# Screening films with (001) faces that contain aluminium for a crystal with a given surface energy

The task is to find, among 13 films with (001) faces that contain aluminium, one whose surface energy is 0.79 J/m², within 0.04 J/m². Candidates are calculated one after another with MEAM in LAMMPS 22 Jul 2025. The table below lists the mean nearest-neighbour distance for each candidate, taken from earlier calculations.

```
candidate     crystal structure    film  mean nearest-neighbour distance (Å)
Al2Ni(001)                 Immm   8.0 Å                               2.5386
AlPd8(001)               I4/mmm   3.9 Å                               2.6173
AlCo(001)                 P2_13  11.4 Å                               2.3408
Al3Fe4(001)              I4/mmm   9.8 Å                               2.4956
Al4Ni3(001)                C2/m   6.2 Å                               2.4651
AlPt(001)                 P2_13   9.7 Å                               2.4976
Al4Co3(001)                C2/m  13.5 Å                               2.3675
MgAl4(001)                 C2/m  12.5 Å                               2.8492
Al2CoNi(001)               P2_1   4.6 Å                               2.2936
Al6Co(001)                 C2/m   6.3 Å                               2.6202
Al(001)                     fcc  14.1 Å                               2.8600
AlN(001)              rock salt   8.1 Å                               2.0457
MgAl(001)                 Fd-3m   8.5 Å                               2.8987
```

Earlier results for films with (001) faces that contain aluminium point to a trend. A larger mean nearest-neighbour distance mostly comes with a lower surface energy, so we pick candidates accordingly. Candidate one: AlN(001). Result: 1.58 J/m². The value is above the target. A larger mean nearest-neighbour distance is therefore sought, and Al2Ni(001) (2.5386 Å) is calculated next, giving 1.12 J/m². From the last two results, a linear estimate places the target at a mean nearest-neighbour distance of about 2.8922 Å. Among the candidates left, MgAl(001) with 2.8987 Å is nearest. It gives 0.71 J/m². Following a straight line through the last two points, we look for a mean nearest-neighbour distance near 2.8284 Å. That leads to MgAl4(001) (2.8492 Å), with a result of 0.80 J/m². At 0.80 J/m², the result for MgAl4(001) meets the target of 0.79 J/m². In total we needed four runs.